This search fixes the strain along [001] under uniaxial stress for which MoSiGe (I4mm) reaches a density of 7.70 g/cm³, give or take 0.01 g/cm³. Calculations: PBEsol, GPAW. The setup allows runs at -1.5, -0.75, 0, +0.75 and +1.5 % and at no other settings.

At +1.5 % the calculation returns 7.67 g/cm³. We know that stretching a crystal usually lowers its density. With the value too low, the next setting is +0.75 %, and it returns 7.70 g/cm³. The value is close enough to 7.70 g/cm³, so the search closes after two runs.